Which of 13 crystals that contain phosphorus has a band gap of 7.2 eV, within 0.2 eV? We calculate the band gap for one candidate at a time with AM05 in Quantum ESPRESSO 7.5. We took the crystal structures as relaxed beforehand with PBEsol. The table below lists the known mean atomic mass of each candidate.

```
candidate         mean atomic mass (u)
AlIn3As2P2 (Cm)                     73
AlGa3P4 (R3m)                       45
Ca3P2 (P-3m1)                       36
MgSiAsP (R3m)                       40
In3As2P (Imm2)                      88
P3N5 (Imm2)                         20
TaPO5 (P4/nmm)                      42
GaInAsP (Cm)                        73
AlInAsP (R3m)                       62
Ga3BP4 (R3m)                        43
Ca2Y2P2C (P-6m2)                    47
AlPO4 (I-4)                         20
BPO4 (P3_121)                       18
```

For crystals that contain phosphorus, earlier results suggest that the band gap is mostly smaller where the mean atomic mass is higher. We let this guide the search. GaInAsP goes first, with a band gap of 0.3 eV. Too low, so we move to a lower mean atomic mass and try BPO4 (18 u). Its result is 7.2 eV. The value agrees with the target within the tolerance, and the search is complete after two runs.